This search goes through 9 crystals of space group C2/m to find one with a band gap of 0.70 eV, within 0.10 eV. The band gap is calculated for one candidate at a time, using LDA in PySCF 2.15.1. All geometries were relaxed with PBE+D3(BJ) beforehand. Known mean atomic mass of the candidates:

```json
[
  {"candidate": "HfTaSe4", "mean atomic mass (u)": 112.55},
  {"candidate": "AlAgCl4", "mean atomic mass (u)": 46.11},
  {"candidate": "Sn3Se2S4", "mean atomic mass (u)": 71.37},
  {"candidate": "Sb4As3Br3", "mean atomic mass (u)": 95.15},
  {"candidate": "LiGaCl4", "mean atomic mass (u)": 36.41},
  {"candidate": "CdAsTe3", "mean atomic mass (u)": 114.03},
  {"candidate": "SnSeS", "mean atomic mass (u)": 76.58},
  {"candidate": "CdPTe3", "mean atomic mass (u)": 105.24},
  {"candidate": "Se", "mean atomic mass (u)": 78.97}
]
```

To choose among the candidates, we lean on earlier results for crystals of space group C2/m. In those, a higher mean atomic mass mostly came with a smaller band gap. The first candidate is LiGaCl4, and its band gap comes out as 2.93 eV. That is too high, so we pick a crystal with a higher mean atomic mass next: Sb4As3Br3, whose mean atomic mass is 95.15 u. It gives 0.00 eV. A straight line through the last two results puts the target at a mean atomic mass of about 81.12 u. Of the candidates left, Se comes nearest (78.97 u), and it gives 0.00 eV. To bring the value up, we choose a crystal with a lower mean atomic mass, namely Sn3Se2S4 (71.37 u). The result is 0.67 eV. This is close enough to the target of 0.70 eV, so the search ends with this crystal after four runs.